We look for the biaxial strain in its plane at which ZrMoS4 (single layer) has a mean nearest-neighbour distance of 2.4425 Å, within 0.0006 Å. All runs use PBEsol in VASP 6.6.1. Runs are possible only at 0, +0.5, +1 and +2 %.

The first run, at 0 %, gives 2.4367 Å.
It is known that stretching a crystal usually moves its atoms apart. With the value too low, the next setting is +1 %, and it gives 2.4428 Å.
This is within tolerance of the target, so the search ends.